**Pressure needed for a target change in volume per atom of ZrTiS4 (P-4m2)**

Which pressure brings the change in volume per atom of ZrTiS4 (P-4m2) to -5.0 %, within 0.2 %? Calculations with PBEsol, done in GPAW 26.7.0, settle this. Calculations can be done at 2, 4, 6 and 8 GPa and at no other setting.

Run 1 is at 8 GPa. It gives -6.6 %. Run 1 was at an end of the available range. The value was too low. The search continues on the one remaining side. Setting 4 GPa gives -3.6 %. A straight line through the last two runs reaches the target at about 5.9 GPa. The nearest available setting is 6 GPa. It gives -5.1 %. This is close enough. The search stops.